Among 12 crystals that contain niobium, we look for a density of 11.554 g/cm³ within 0.200 g/cm³. Candidates are run one after another with PBEsol in SIESTA 5.4.2.

For guidance, the known mean atomic mass of every candidate is listed here.

```
candidate	mean atomic mass (u)
TiTaNbAl9 (Cm)	47.0
Nb2SnPb3O9 (Cm)	71.3
RbNb4O5F (P4/mmm)	50.6
NbCr2WN2 (P4/nmm)	68.1
TiNbN (Pmn2_1)	51.6
TaNbO5 (C2/m)	50.6
Nb6AuPt (Pm-3)	118.7
Zr3NbSi4 (Pmmm)	59.9
TaNbNiMo3 (Cmm2)	103.4
TaNbC2 (P-6)	74.5
Ti2Nb2CN3 (Cmmm)	41.9
NbW2CN2 (Amm2)	83.4
```

Earlier results for crystals that contain niobium show that those with a higher mean atomic mass mostly have a higher density. This guides the choice of candidates.

First up is Zr3NbSi4: 5.826 g/cm³. With the result too low, we turn to TaNbNiMo3, which has a higher mean atomic mass (103.4 u). Result: 11.252 g/cm³. Below target, so we choose a higher mean atomic mass. Nb6AuPt (118.7 u) gives 11.470 g/cm³. With this result, the crystal that was looked for is found after three runs.